## Selection from films that contain gallium by ionisation energy

The task is to find, among 8 films that contain gallium, a crystal with an ionisation energy of 5.07 eV, within 0.04 eV. Candidates are calculated one at a time with PBEsol+D3(BJ) in SIESTA. Prior to these calculations, the structures were relaxed with PBE.

Earlier calculations give the following values of band gap for the candidates.

| candidate | crystal structure | film | band gap (eV) |
|---|---|---|---|
| GaInP2(11-20) | R3m | 4.1 Å | 1.916 |
| Al3GaAs3P(010) | Cm | 6.0 Å | 0.322 |
| Ga3Sb2As(010) | Imm2 | 19.3 Å | 0.213 |
| GaIn3N4(010) | Cm | 8.7 Å | 0.515 |
| Al3Ga2Sb4As(11-20) | R3m | 8.7 Å | 0.791 |
| GaIn2SbAs2(010) | Imm2 | 19.6 Å | 0.267 |
| GaInAsP(11-20) | R3m | 8.3 Å | 1.275 |
| GaInO3(100) | C2/m | 6.5 Å | 1.708 |

Earlier results for films that contain gallium show that a larger band gap mostly comes with a higher ionisation energy. This trend guides the choice of candidates.

Candidate 1 is Ga3Sb2As(010), and the result is 4.48 eV.

Too low. Moving to a larger band gap, the next candidate is Al3Ga2Sb4As(11-20) (0.791 eV), with a result of 4.73 eV.

Drawing a straight line through the two latest results gives a band gap of roughly 1.577 eV. Among the candidates left, GaInO3(100) (1.708 eV) is closest and gives 6.74 eV.

Too high. Moving to a smaller band gap, the next candidate is GaInAsP(11-20) (1.275 eV), with a result of 5.06 eV.

This lies inside the tolerance, which identifies this crystal as the one sought.